Crystals of three elements selected by volume per atom

Among 9 crystals of three elements, one with a volume per atom of 10.2 Å³ within 0.6 Å³ is sought. Candidates are calculated one after another using PBEsol+U in Quantum ESPRESSO 7.5.

Already known for all candidates is the mean atomic mass, shown in the table below.

| candidate | mean atomic mass (u) |
|---|---|
| ScAgO2 (R-3m) | 46 |
| ZnHgSe2 (P3m1) | 106 |
| ZnCd3Te4 (P-43m) | 114 |
| TiZnF6 (R-3) | 28 |
| MgTiO3 (R3c) | 24 |
| MgSiO3 (R3c) | 20 |
| MgCd2O3 (P-3m1) | 50 |
| SiGeO4 (F-43m) | 27 |
| KFeF3 (cubic perovskite) | 30 |

Earlier calculations on crystals of three elements indicate that mean atomic mass and volume per atom mostly rise together: a higher mean atomic mass usually accompanies a larger volume per atom. The candidates are chosen accordingly. For the first candidate, KFeF3, the calculation gives 14.0 Å³. The value lies above the target. The search therefore moves to MgSiO3, with a lower mean atomic mass of 20 u, and obtains 8.4 Å³. A straight line through the last two results places the target at a mean atomic mass of about 23 u. Of the remaining candidates, MgTiO3 comes closest (24 u) and gives 10.2 Å³. With its result inside the tolerance, this crystal is the one sought, and no further candidates are examined.